In this example we search for a value of the share of S replaced by Cl. At that value, the lattice parameter a of HgS (zinc blende) should be 5.9299 Å, give or take 0.0070 Å. We use PBEsol in the unnamed code for every run. Keep in mind that only a few settings are available. They are 0, 3.7, 6.25 and 12.5 %.

At 0 %, the first calculation yields 5.8761 Å. A result that is too low at the outermost setting leaves only one direction open. The subsequent run therefore used 3.7 %, for which the value was 5.8974 Å. We moved in the right direction, but not far enough. The next run is further on, at 6.25 %. It gives 5.9109 Å. Let us use a straight line through the last two results. It suggests about 9.8 %. The closest setting we can run is 12.5 %. The result there is 5.9460 Å. The settings 6.25 % and 12.5 % are neighbours. The target of 5.9299 Å lies between their results. Neither result is within the tolerance, though. The closer one is 12.5 %, with 5.9460 Å. A straight line between the two results reaches the target at about 9.6 %.